In this example we ask which of 13 crystals that contain gallium has a band gap of 1.812 eV, within 0.070 eV. The band gap is calculated for one candidate at a time, using LDA in VASP 6.6.1. These calculations start from crystal structures that had been relaxed with PBEsol.

The table below gives the mean atomic mass of each candidate, which is known in advance.

| candidate | mean atomic mass (u) |
|---|---|
| Ti2Ga (P6_3/mmc) | 55 |
| GaInAsN (P3m1) | 68 |
| ScGaHgO4 (R3m) | 54 |
| GaInO3 (R3) | 47 |
| NaLiGa2Se4 (C222_1) | 61 |
| GaInTeSe (Fmmm) | 98 |
| MnGaNi2 (I4/mmm) | 61 |
| Al6GaP7 (R3m) | 32 |
| Sc3GaO6 (R3) | 30 |
| Ga5BP6 (Cm) | 45 |
| Ti2GaRh (Pmmm) | 67 |
| AlGa2In2P5 (R3m) | 55 |
| Al2GaAs3 (Immm) | 58 |

To choose among the candidates, we can draw on earlier results for crystals that contain gallium. In these, crystals with a higher mean atomic mass mostly have a smaller band gap.

1. A first calculation is made for Sc3GaO6. The result is 4.154 eV.
2. Because this is too high, the next run is for NaLiGa2Se4, a crystal with a higher mean atomic mass (61 u). It yields 1.785 eV.

This crystal meets the target within the tolerance, which concludes the search.